Calculations with LDA in VASP are used to find at which pressure the volume per atom of La2ScGaO6 (P4/mmm) comes to 11.02 Å³, within 0.05 Å³. Only the settings 0, 5, 10 and 20 GPa can be used.

We start at 0 GPa. The result is 12.02 Å³. So far the value is too high. We know that pressure lowers the volume per atom. The search therefore moves to 10 GPa and obtains 11.48 Å³. Drawing a straight line through the last two results gives about 18.5 GPa. At 20 GPa, the nearest setting, the result is 11.04 Å³. This lies within the tolerance. The search stops here, after three runs.